**Which of the crystals of space group Cmmm has the wanted maximum zone-centre phonon frequency without LO shift**

The aim is to identify, among 9 crystals of space group Cmmm, a crystal with a maximum zone-centre phonon frequency without LO shift of 728 cm⁻¹ within 20 cm⁻¹, calculating the maximum zone-centre phonon frequency without LO shift of one candidate after another with PBEsol in CP2K. For each candidate the volume per atom is already known from earlier calculations, and these values are collected in the following table.

```
candidate  volume per atom (Å³)
AlMo                       15.0
TiCO4                       8.3
TiGeO4                     10.1
SnSiO4                     10.2
Ge3PbSe8                   26.0
NbAl3                      16.4
TiSi                       14.3
TiWO4                      10.7
TiSiO4                      9.2
```

For crystals of space group Cmmm, earlier calculations indicate that where the volume per atom is larger, the maximum zone-centre phonon frequency without LO shift is mostly lower. This trend steers the search.

Starting with TiCO4, the calculation gives 866 cm⁻¹.

To bring the result down, a crystal with a larger volume per atom is needed, and SnSiO4, with a volume per atom of 10.2 Å³, gives 805 cm⁻¹.

A straight line through the last two results puts the target at a volume per atom of about 12.6 Å³. Of the candidates left, TiSi comes nearest, at 14.3 Å³, and gives 364 cm⁻¹.

A linear estimate through the previous two points places the target at a volume per atom near 10.9 Å³. Of the untried candidates, TiWO4 with 10.7 Å³ lies closest and comes out at 673 cm⁻¹.

After four runs, the closest result remains that of TiWO4, at 673 cm⁻¹. The search rule and the values obtained so far indicate that the wanted crystal has a volume per atom between 10.2 Å³ and 10.7 Å³, and as no untried candidate lies in that range, the search ends without a match.